Tuning the band gap of PtS2 (CdI2 type) through the number of layers

The question was at which number of layers the band gap of PtS2 (CdI2 type) reached 0.33 eV, within 0.06 eV. We answered it with LDA (VWN) calculations in FLEUR MaX-R8.1. The geometries came from an earlier relaxation with PBE+D3(BJ). The available settings were 1, 2, 3 and 4 layers. No others could be used.

We started at 3 layers. The result was 0.48 eV. That was too high. One run did not show which way to go, so we tried 1 layer. It gave 1.73 eV. The result moved away from the target. A run at 4 layers, on the other side, gave 0.34 eV. The target was 0.33 eV, and this result fell within the tolerance. The search ended.